Among 12 crystals that contain arsenic, which one comes to a shear modulus of 27 GPa, within 1 GPa? To find out, SCAN calculations are run in VASP, one crystal at a time. For each candidate, the mean nearest-neighbour distance is already available from earlier work. The table lists them.

| candidate | structure | mean nearest-neighbour distance (Å) |
|---|---|---|
| GaAs | zinc blende | 2.4535 |
| Al2GaAsP2 | I-4m2 | 2.3824 |
| Al2BAsP2 | I-4m2 | 2.2325 |
| InAs | zinc blende | 2.6366 |
| AlAs | zinc blende | 2.4560 |
| Al4Sb3As | I-42m | 2.5537 |
| Al2SbAs | P-4m2 | 2.5331 |
| Al4SbAs3 | P-43m | 2.4962 |
| Al3SbAs2 | P3m1 | 2.4893 |
| Al2InAsP2 | I-4m2 | 2.4203 |
| AlAs | wurtzite | 2.4531 |
| NaLi2As | Heusler | 2.7620 |

To choose among the candidates, we use what earlier results show for crystals that contain arsenic: a larger mean nearest-neighbour distance mostly comes with a lower shear modulus. The search begins with Al2InAsP2, whose shear modulus is 34 GPa. The result is too high. We move to a crystal with a larger mean nearest-neighbour distance, Al2SbAs (2.5331 Å), which gives 38 GPa. Al2SbAs does not follow the rule of thumb: its result is further from the target. Other factors besides mean nearest-neighbour distance play a part, so we go on. Since the value lies above the target, we take InAs, whose mean nearest-neighbour distance is larger at 2.6366 Å. Its result is 26 GPa. That matches the target 27 GPa within the tolerance, and the search ends after three runs.